At what biaxial strain in the (001) plane does the volume per atom of Si2GeO6 (C2) reach 13.25 Å³, within 0.02 Å³? Calculations with PBEsol in VASP answer this. The choice of setting is limited to 0, +0.75, +1.5 and +2.25 %.

The first setting tried is 0 %. It yields 13.08 Å³. So far the result is too low. We know that stretching a crystal usually gives it more volume. That points to +0.75 %, which gives 13.24 Å³. This meets the target, 13.25 Å³, within the tolerance. The search took two runs.